The search covered 9 crystals that contain indium, and the aim was an effective electron mass of 0.59 mₑ, within 0.02 mₑ. The effective electron mass was obtained for each candidate in turn with r2SCAN+SOC in the unnamed plane-wave code. Earlier calculations had already given the minimum direct gap for every candidate. These values are collected below.

| candidate | structure | minimum direct gap (eV) |
|---|---|---|
| ZrIn2F6 | C2/m | 3.3 |
| Sc3In2N5 | Immm | 1.5 |
| Al2InSb2As | Cm | 0.9 |
| InCu2BSe4 | I-4 | 0.9 |
| InBN2 | R3m | 1.2 |
| YInF6 | P4/mmm | 5.8 |
| ScIn2BN4 | P3m1 | 0.9 |
| Ga5In3N8 | P3m1 | 0.7 |
| K2InBO4 | F-43m | 2.7 |

For crystals that contain indium, earlier work had found that the effective electron mass tended to be larger when the minimum direct gap was larger. This served as a guide in choosing candidates. The first crystal calculated was InBN2. Its effective electron mass came out at 0.19 mₑ. The value lay below the target. The next candidate therefore had a larger minimum direct gap: Sc3In2N5, with 1.5 eV, which gave 0.34 mₑ. This was too low, so a crystal with a larger minimum direct gap was taken next: K2InBO4, whose minimum direct gap was 2.7 eV. It gave 0.41 mₑ. A linear estimate from the last two results placed the target near a minimum direct gap of 5.8 eV. The closest remaining candidate was YInF6, with 5.8 eV, which gave 0.59 mₑ. This crystal was therefore the one sought, and the search ended after four runs.